Which of 11 crystals of four elements has a shear modulus of 24.90 GPa, within 0.50 GPa? We calculate the shear modulus one candidate at a time with Stillinger-Weber in LAMMPS 22 Jul 2025.

The following table collects the mean nearest-neighbour distance of the candidates from earlier calculations.

\begin{tabular}{lrr}
\hline
candidate & structure & mean nearest-neighbour distance (Å) \\
\hline
Zn4Hg4SeS7 & P3m1 & 2.4212 \\
Zn2Cd3HgSe6 & Cm & 2.5241 \\
Zn8Te5Se2S & Pm & 2.5038 \\
ZnCdHg2Te4 & Pmm2 & 2.7226 \\
CdHg3SeS3 & Amm2 & 2.5419 \\
Cd2Hg2SeS3 & P3m1 & 2.5405 \\
Zn6Te3Se2S & P3m1 & 2.4969 \\
Cd3HgTe3S & Imm2 & 2.6564 \\
ZnCd2HgSe4 & Cm & 2.5407 \\
Zn3CdTe3Se & R3m & 2.5701 \\
Cd3Hg3Te4Se2 & P3m1 & 2.7141 \\
\hline
\end{tabular}

The choice follows a trend from earlier results for crystals of four elements: where the mean nearest-neighbour distance is larger, the shear modulus is mostly lower.

First we calculate Zn4Hg4SeS7 and obtain 28.58 GPa.

To bring the value down, we take Zn8Te5Se2S, a crystal with a larger mean nearest-neighbour distance of 2.5038 Å. The result is 30.64 GPa.

Against the rule of thumb, Zn8Te5Se2S takes us further from the target. The mean nearest-neighbour distance is clearly not all that counts, and we go on. To bring the value down, we take Cd3HgTe3S, a crystal with a larger mean nearest-neighbour distance of 2.6564 Å. The result is 21.27 GPa.

The linear estimate through the last two points is a mean nearest-neighbour distance of 2.5973 Å. The nearest candidate still open is Zn3CdTe3Se, with 2.5701 Å. The result is 25.20 GPa.

This is the crystal in question, and the search ends after four runs.